This entry records a search for the biaxial strain in the (010) plane at which Hf3TiN4 (C2/m) attains an in-plane stress of -3.5 GPa to within 0.7 GPa, using PET-OMat-S in UPET 0.3.1. Calculations for this entry are available only at -1.5, -0.75, +0.75 and +1.5 %.

Starting at +1.5 %, the calculation gives 6.7 GPa.

So far the result is too high. It is known that more stretching needs more tensile stress, so -0.75 % is the natural next step, and it gives -3.7 GPa.

This result lies within the tolerance, and the search ends.